The task is to identify which of 14 crystals that contain indium reaches an effective electron mass of 0.04 mₑ within 0.01 mₑ. Calculations with HSE06 in VASP treat one candidate at a time.

Earlier calculations give the band gap of each candidate, listed in the following table.

```
candidate   structure  band gap (eV)
In6SbAsP4        C222          0.791
InAlN2           P3m1          2.168
ScInS2       P6_3/mmc          0.941
In4GeP2Te       I-42m          0.579
Ba2GaIn3O8         P3          3.185
LiInCd2Se4      I-42m          2.098
InBN2             R3m          2.051
In4SeC2S          I-4          1.307
In2S3              Cc          2.741
InSiCN           P3m1          2.722
In3As2P         I-4m2          0.700
InTlAg2S4         I-4          0.995
ScInAg2S4      P222_1          2.430
InAsF6            R-3          5.027
```

Among crystals that contain indium, a larger band gap mostly goes with a larger effective electron mass, according to earlier results. The search makes use of this.

For InBN2, the first candidate, the calculation gives 0.24 mₑ. This result is too high, so the next candidate has a smaller band gap: In3As2P, with 0.700 eV. It gives 0.04 mₑ. The crystal therefore meets the requirement, and no further candidate is examined.